Among 10 crystals that contain sulfur, one with a density of 7.211 g/cm³ within 0.100 g/cm³ is sought. Each candidate is calculated separately using optPBE-vdW in VASP. Known values of mean atomic mass for each candidate are given in the table.

```
candidate          mean atomic mass (u)
TaS2 (CdI2 type)                   81.7
HgS (zinc blende)                 116.3
BaS (rock salt)                    84.7
SnS2 (CdI2 type)                   60.9
ZnS (wurtzite)                     48.7
CdS (wurtzite)                     72.2
PbS (rock salt)                   119.6
ScS (rock salt)                    38.5
PtS2 (CdI2 type)                   86.4
ZnS (P6_3mc)                       48.7
```

Earlier results for crystals that contain sulfur show that those with a higher mean atomic mass mostly have a higher density. This was used to guide the choice.

BaS is calculated first. Its density is 4.167 g/cm³.

The value is below the target, and PbS, with a higher mean atomic mass of 119.6 u, is tried next. It gives 7.242 g/cm³.

The search ends here, as this crystal fits the target. In total, two runs were made.